Which pressure gives Fe3Si (Fm-3m) the wanted net spin moment per atom

The net spin moment per atom of Fe3Si (Fm-3m) is to be brought to 1.222 μB (tolerance 0.008 μB) by varying the pressure. Each run uses PBE in VASP. Runs can be set up at 0, 5, 10 and 20 GPa. Intermediate settings are not possible.

Run 1, at 0 GPa, gives 1.253 μB. The starting setting was the end of the available range, and its value was too high. The search can move in one direction only. Next: 10 GPa, giving 1.190 μB. The last two runs, joined by a straight line, put the target near 4.9 GPa. At 5 GPa, the nearest setting, the result is 1.226 μB. That meets the target 1.222 μB within tolerance. Search stopped after three runs.